The target is a maximum zone-centre phonon frequency without LO shift of 296 cm⁻¹ for Cu3AsSe3S (R3m), within 1 cm⁻¹. The setting to vary is pressure. Each run uses r2SCAN in the unnamed code. The settings at which a calculation may be performed are restricted to 0, 1, 2 and 4 GPa.

A first calculation at 1 GPa gives 303 cm⁻¹. The value is above the target. The direction is not yet known. A second run at 4 GPa gives 323 cm⁻¹. A linear estimate puts the target near 0.0 GPa. The nearest setting available is 0 GPa. There the result is 296 cm⁻¹. This is within the tolerance. The search ends here.